## Which of the crystals that contain oxygen has the wanted mean nearest-neighbour distance

We look for a mean nearest-neighbour distance of 1.73 Å, within 0.03 Å, among 15 crystals that contain oxygen. The candidates are calculated one after the other with MACE-MPA-0, run in MACE. The mean atomic mass is already known for every candidate. It is listed below.

```
candidate     structure  mean atomic mass (u)
Sc3GaO6             R32                 30.06
Si3GeO8            C2/m                 23.74
Ta3NbO8              Cm                 63.65
Zn3HgO4            P3m1                 57.59
TiNbO4             Pnc2                 34.13
LuNbPb2O6         Fm-3m                 77.83
Cd4SiSnO8          P2/m                 51.74
Sr2CuTeO6          I4/m                 46.24
La8Te3SO8        P4/mmm                 82.71
Ti2TaNbO8          Immm                 41.47
TiSiSn2O8           P-1                 36.78
MgSiO3           P2_1/c                 20.08
HfNbO4             C2/m                 55.90
ZrTeO      half-Heusler                 78.27
La4TeS3O4            Cm                 70.28
```

For crystals that contain oxygen, earlier results suggest a pattern. Where the mean atomic mass is higher, the mean nearest-neighbour distance is mostly larger as well. We let this guide the search. The search opens with HfNbO4, whose mean nearest-neighbour distance turns out to be 2.04 Å. Too high. To bring the value down, we move to a lower mean atomic mass. The next candidate is TiSiSn2O8 with 36.78 u, and it gives 1.89 Å. The value is above the target. We therefore choose Si3GeO8, which has a lower mean atomic mass of 23.74 u, and obtain 1.79 Å. We are above the target, so the next crystal should have a lower mean atomic mass. MgSiO3 fits, with 20.08 u, and gives 1.71 Å. We are now within the tolerance, so this is the crystal the search was meant to find.